The objective was a minimum direct gap of 7.03 eV (tolerance 0.02 eV) for K2CaC2O6 (R-3m), adjusted through the biaxial strain in the (0001) plane. Runs were done in VASP with mBJ. The geometries used were taken from prior relaxations with r2SCAN. No runs could be made outside the settings -3, -1.5, 0, +1.5 and +3 %.

At 0 %, the initial run yielded 6.82 eV. The first value was below the target. A probe at +3 % was made next and yielded 6.55 eV.

A straight line through the last two runs reached the target at about −2.3 %. The nearest available setting was −3 %, which gave 7.04 eV. This was within the tolerance, and the search ended after three runs.

All runs from the steps above were collected in the table below, earliest first.

| strain (%) | minimum direct gap (eV) |
|---|---|
| 0 | 6.82 |
| 3 | 6.55 |
| −3 | 7.04 |